At what pressure does Al4P2TeSe (Fmm2) reach a lattice parameter a of 6.195 Å, within 0.006 Å? Calculations with PBEsol in GPAW can answer that, as follows. Of all the settings one might want, only 0, 1.5, 3 and 6 GPa can actually be computed.

The first run, at 0 GPa, gives 6.232 Å.

The value so far is too high. Since pressure usually shortens the lattice parameters, the next setting to try is 1.5 GPa, which gives 6.192 Å. That counts as a match for the target, and the search is finished after two runs.